**Pressure as a control parameter for the lattice parameter a of Sr2CuI2Cl4 (I4/mmm)**

Calculations at the rVV10 level with the unnamed code were used to find the pressure for which the lattice parameter a of Sr2CuI2Cl4 (I4/mmm) equals 7.5121 Å to within 0.0600 Å. The available settings are restricted to 0, 1.5, 3 and 4.5 GPa.

A value of 7.2382 Å resulted from the initial run at 3 GPa. The value obtained so far was too low. Since pressure usually shortens the lattice parameters, the search moved to 0 GPa, which gave 7.6787 Å.

Linear estimation from the last two runs gives approximately 1.1 GPa. The calculation was therefore performed at 1.5 GPa, the nearest setting available, and gave 7.3915 Å. The search ends without a suitable setting. The target of 7.5121 Å lies between the results for the neighbouring settings 0 GPa and 1.5 GPa, but neither of them is within the tolerance. The closest result, 7.3915 Å, is obtained with 1.5 GPa. Linear interpolation between the two results places the target at approximately 0.9 GPa.